Which biaxial strain in the (0001) plane gives HfVS4 (P-3m1) the wanted mean nearest-neighbour distance

PBE+D3(BJ) calculations in VASP 6.6.1 are used to find the biaxial strain in the (0001) plane that gives HfVS4 (P-3m1) a mean nearest-neighbour distance of 2.4635 Å. A result within 0.0010 Å counts as a match. Only -2, -1, 0, +1 and +2 % can be used as settings.

Starting at 0 % gives a value of 2.4492 Å. The last result was too low. The choice of the next setting follows from the fact that stretching a crystal usually moves its atoms apart. That setting is +2 %. It yields 2.4633 Å. This is within the tolerance of the target. The search ends.